We seek, among 9 crystals of space group P-6m2, a crystal with a transverse speed of sound of 4.51 km/s to within 0.08 km/s. Each candidate is calculated in turn with r2SCAN, using the unnamed plane-wave code. The table below lists the mean atomic mass, already known, for each of the candidates.

| candidate | mean atomic mass (u) |
|---|---|
| ZrTaNb2N4 | 64.25 |
| Zr2TiNbN4 | 47.41 |
| TaCo6W | 89.80 |
| SrCdSi | 76.04 |
| SiGe | 50.36 |
| TaW2C3 | 97.44 |
| W2MoN3 | 84.28 |
| ZrMoN2 | 53.80 |
| BaSrO2 | 64.24 |

Earlier results for crystals of space group P-6m2 show that those with a higher mean atomic mass mostly have a lower transverse speed of sound. This guides the choice among the candidates.

We begin with ZrMoN2, for which the calculation gives 4.20 km/s. As the last result is too low, we move to Zr2TiNbN4, whose mean atomic mass is lower at 47.41 u, and obtain 4.56 km/s. The value lies within the tolerance, so this is the crystal the search was meant to find.